The target was an entropy at 298 K of 45.29 J/(K·mol of atoms), within 0.30 J/(K·mol of atoms), for CsCl (CsCl type), to be reached by choosing the pressure. The calculations were done with PET-OMAD-S in UPET. Only 1.5, 3, 4.5 and 6 GPa were available as settings for the runs.

At 6 GPa, the first result was 41.80 J/(K·mol of atoms). Starting from an extreme setting gave a value that was too low. With every remaining setting on one side, 4.5 GPa was tried next, and the result was 43.33 J/(K·mol of atoms). A linear estimate from the last two runs put the target at about 2.6 GPa, so the next run was at 3 GPa, the closest setting available. It gave 45.22 J/(K·mol of atoms). The result matched the target of 45.29 J/(K·mol of atoms) within the tolerance, and no further runs were made.